Setting the minimum direct gap of Cs2Sn2Br3Cl3 (Pmm2) by varying the biaxial strain in the (001) plane

The question is which biaxial strain in the (001) plane gives Cs2Sn2Br3Cl3 (Pmm2) a minimum direct gap of 1.151 eV, with a tolerance of 0.030 eV. r2SCAN calculations in VASP 6.6.1 settle it. Runs are restricted to -2.4, -1.2, 0, +1.2 and +2.4 %, and the search is confined to these settings.

The search begins at +2.4 %, with a result of 1.316 eV.

The opening run, at the extreme setting, gave a value above the target. That leaves settings on a single side, and 0 % came next, with a result of 1.139 eV.

Since the result is within the tolerance, the search ends.